## Screening crystals that contain silicon for a chosen value of Debye temperature

We search 11 crystals that contain silicon for a Debye temperature of 456.47 K, within 20.00 K, calculating one candidate at a time with r2SCAN in the unnamed plane-wave code.

The mean atomic mass is already known for every candidate and is listed below:

| candidate | structure | mean atomic mass (u) |
|---|---|---|
| CoPtSi | half-Heusler | 94.03 |
| SiSn | NiAs type | 73.40 |
| MgSiN2 | P3m1 | 20.10 |
| VMoSi2Ge2 | Aem2 | 58.05 |
| Si3Sn | C2/m | 50.74 |
| SiGe5N8 | I-4 | 35.95 |
| Cu2HgSiTe4 | I-42m | 108.27 |
| Si13Ge | R3 | 31.27 |
| Si3SnO8 | P2/m | 27.58 |
| HfNbSi2 | R-3m | 81.89 |
| Mg2SiSnN4 | I-4 | 31.43 |

Among crystals that contain silicon, a higher mean atomic mass has mostly gone together with a lower Debye temperature in earlier results. This trend, which we apply only within crystals that contain silicon, guides our choice.

SiSn is calculated first, and its Debye temperature is 261.51 K.

That is too low, so the next candidate should have a lower mean atomic mass: Si3Sn, with 50.74 u, which gives 443.29 K.

This is the crystal we were looking for, so the search ends here after two runs.